## Finding a crystal with a chosen minimum optical phonon frequency among crystals of space group P6_3mc

Among 13 crystals of space group P6_3mc, we want one whose minimum optical phonon frequency comes to 83.22 cm⁻¹, within 2.00 cm⁻¹. The calculations use PET-OMAD-S in UPET 0.3.1, one candidate at a time.

Before we start, it helps to look at the bulk modulus of each candidate. These values come from earlier calculations:

| candidate | bulk modulus (GPa) |
|---|---|
| VGaC2 | 163.6 |
| KSnAs | 26.6 |
| NaHgP | 32.4 |
| VSiC2 | 205.2 |
| Mg2Pt3O8 | 135.1 |
| Li6ZnS4 | 39.6 |
| HgS | 58.7 |
| MgHgS2 | 57.2 |
| NaSnP | 30.5 |
| ZnS | 76.0 |
| ZnHgS2 | 65.3 |
| KSnP | 29.9 |
| MoSiC2 | 211.4 |

For crystals of space group P6_3mc, a higher bulk modulus mostly goes with a higher minimum optical phonon frequency, as earlier results show. That helps us decide which candidate to try. We begin with Mg2Pt3O8, and the result is 62.54 cm⁻¹. The value is below the target. We move to a higher bulk modulus and pick VGaC2, with 163.6 GPa, which gives 83.65 cm⁻¹. So this is the crystal we were looking for, and the search stops here after two runs.